**Search over biaxial strain in the (0001) plane for a target net spin moment per atom in MnFeAs (P-62m)**

Using PBEsol in CP2K, the biaxial strain in the (0001) plane is varied until the net spin moment per atom of MnFeAs (P-62m) lies within 0.01 μB of 1.38 μB. The available settings were limited to -2, -1, 0, +1 and +2 %.

The search begins at 0 %, with a result of 1.44 μB. This is too high, and one run does not show which way to go, so a second run is made at +1 %. It gives 1.46 μB. Linear estimation from the last two runs gives about −3.0 %. At −2 %, the closest setting available, the result is 1.38 μB. That result lies close enough to 1.38 μB, so no further run is needed.